Searching crystals of space group C222 for a given formation energy

We search 11 crystals of space group C222 for a formation energy of −0.41 eV/atom, allowing 0.02 eV/atom. The candidates are calculated one after another with PBE, using GPAW.

We begin from earlier calculations, which give the following volume per atom for the candidates.

```
candidate,volume per atom (Å³)
ZrGe2O6,19.9
NbMo2Si6,13.9
TaW2Si6,14.0
Ga2InAs3,25.7
AuHgPb8,30.9
AuHgSn8,27.1
Ti2CrSi6,13.5
HfTi2VSi4Ge4,15.3
AlIn4BAs6,25.3
AuHgGe8,20.5
Zn3Te2Se,24.7
```

The choice is guided by earlier results for crystals of space group C222, in which a larger volume per atom mostly comes with a higher formation energy.

The search starts with Ti2CrSi6, which gives −0.45 eV/atom.

The result is below the target. We therefore turn to a crystal with a larger volume per atom, namely NbMo2Si6 (13.9 Å³), and obtain −0.49 eV/atom.

Contrary to expectation, the result for NbMo2Si6 lies further from the target. The volume per atom is only a rough guide, and we continue. To bring the value up, we pick a crystal whose volume per atom is larger: HfTi2VSi4Ge4, at 15.3 Å³. The result is −0.41 eV/atom.

This is the crystal we were looking for, so the search ends here.